Screening crystals that contain potassium by band gap

This search goes through 11 crystals that contain potassium one at a time, calculating the band gap with r2SCAN in Quantum ESPRESSO 7.5, until one reaches 3.980 eV within 0.200 eV. Relaxation of the structures had been done with PBEsol ahead of these runs.

For all candidates the mean atomic mass is already available:

<table>
<tr><th>candidate</th><th>mean atomic mass (u)</th></tr>
<tr><td>KScTi2O6 (Pmm2)</td><td>28</td></tr>
<tr><td>CsKH2F4 (I422)</td><td>31</td></tr>
<tr><td>KN3 (P4/mmm)</td><td>20</td></tr>
<tr><td>K2HgO2 (I4/mmm)</td><td>62</td></tr>
<tr><td>K2S (antifluorite)</td><td>37</td></tr>
<tr><td>KNaZrN2 (P-4m2)</td><td>36</td></tr>
<tr><td>KF (rock salt)</td><td>29</td></tr>
<tr><td>K3TaNb2O9 (Cm)</td><td>42</td></tr>
<tr><td>K2PdBrCl3 (Amm2)</td><td>53</td></tr>
<tr><td>KCuH2O2 (C2)</td><td>23</td></tr>
<tr><td>KNaH2O2 (Pm)</td><td>16</td></tr>
</table>

Among earlier results for crystals that contain potassium, those with a higher mean atomic mass mostly have a smaller band gap, which guides the choice here.

Starting with K2PdBrCl3, we obtain 1.603 eV. The result is below the target, so we moved to KNaZrN2, whose mean atomic mass is lower at 36 u. It gives 1.750 eV. Too low. A lower mean atomic mass should help, so KN3 (20 u) comes next, giving 3.994 eV. This meets the target of 3.980 eV, so it is the crystal in question.